For Nb2Mo2Se7S (P3m1), the aim is a transverse strain of -0.33 %, within 0.03 %. The question is what strain along [1-100] under uniaxial stress gets there, and PBE+D3(BJ) calculations in GPAW answer it. Not every setting is open to calculation. Runs can be carried out at -1.6, -0.8, +0.8 and +1.6 % only.

Starting at -1.6 %, the calculation gives 0.33 %.

It is well established that a crystal that is stretched in one direction usually shrinks across it. Given that the current value is too high, +0.8 % is the natural next choice, and it yields -0.17 %.

Drawing a straight line through the last two results points to roughly +1.57 %. The closest setting on offer, +1.6 %, yields -0.33 %.

This lands close enough to the target of -0.33 %, and the search stops there.